In this example we search among 12 films that contain arsenic. The goal is a surface energy of 0.719 J/m², within 0.020 J/m². We run PBE calculations in VASP 6.6.1, one candidate after another.

Before we start, let us look at what is known. Earlier calculations provide the mean nearest-neighbour distance of each candidate. The table lists them.

| candidate | crystal structure | film | mean nearest-neighbour distance (Å) |
|---|---|---|---|
| In3SbAs2(100) | Imm2 | 4.5 Å | 2.67 |
| B2AsN(010) | C2/m | 5.2 Å | 1.57 |
| InAs(001) | rock salt | 17.3 Å | 2.82 |
| Ni2AsPS2(001) | P2_1 | 16.9 Å | 2.25 |
| GaIn5As6(010) | Cm | 13.0 Å | 2.60 |
| Al3As2P(100) | I-4m2 | 10.0 Å | 2.41 |
| Al3GaAs3P(11-20) | R3m | 4.0 Å | 2.38 |
| AlIn4As5(11-20) | R3m | 6.5 Å | 2.61 |
| CuAs2(100) | Pnnm | 9.5 Å | 2.40 |
| Al2InSb2As(010) | Cm | 8.7 Å | 2.58 |
| CuAsS(001) | Pnma | 5.5 Å | 2.18 |
| AlAs(110) | zinc blende | 10.1 Å | 2.46 |

The mean nearest-neighbour distance is a good guide here. For films that contain arsenic, earlier results show that a larger mean nearest-neighbour distance mostly means a lower surface energy. We choose candidates with this in mind. Let us begin with Ni2AsPS2(001). Its surface energy is 0.405 J/m². This result is too low. So we pick a crystal with a smaller mean nearest-neighbour distance. We choose B2AsN(010), whose mean nearest-neighbour distance is 1.57 Å. It gives 0.705 J/m². That is a match. The crystal meets the target of 0.719 J/m², and the search ends after two runs.